To find out which biaxial strain in the (0001) plane brought the mean nearest-neighbour distance of La2ScAlO6 (R-3) to 2.053 Å (within 0.001 Å), I did a series of calculations in SevenNet with SevenNet-l3i5+D3(BJ). I was limited to runs at -0.8, 0, +0.8 and +1.6 %, so no intermediate settings were tried.

I started at −0.8 %, which gave 2.025 Å.
The result so far was too low, and stretching a crystal usually moves its atoms apart. That pointed to 0 % as the next setting, which gave 2.034 Å.
Drawing a straight line through the last two results put the target at roughly +1.69 %, so I ran the closest available setting, +1.6 %. It gave 2.053 Å.
The result was within the tolerance, which ended the search after three runs.